The target is a strain normal to the plane of 2.450 % for Pt2SiGe (Pmc2_1), with a tolerance of 0.200 %. The setting varied is the biaxial strain in the (001) plane. Each run uses PBEsol in GPAW. Calculations are available only at -2, -1, +1 and +2 %.

The starting point is -1 %. There the value is 1.103 %.

A result that is too low calls for a change of setting. The change is chosen because a crystal that is stretched in a plane usually gets thinner across it. -2 % is taken next. It yields 2.326 %. The tolerance is met. The search took two runs in total.